**Which value of the biaxial strain in the (0001) plane gives ScGaN2 (R-3m) the required longitudinal speed of sound**

Let us find the biaxial strain in the (0001) plane at which ScGaN2 (R-3m) reaches a longitudinal speed of sound of 7.56 km/s, to within 0.05 km/s. We try settings one at a time, calculating each with Quantum ESPRESSO 7.5 at the PBEsol level. The available settings are limited to -1, 0, +1 and +2 %.

The first run, at +2 %, gives 7.39 km/s.

We began at one end of the range and got a value below the target. The search can only continue in one direction now. Trying +1 % gives 7.66 km/s. No setting meets the target. The neighbouring settings +1 % and +2 % give results on either side of 7.56 km/s, yet both miss the tolerance. Of the two, +1 % comes closest with 7.66 km/s. Drawing a straight line between them, we would expect the target at about +1.4 %.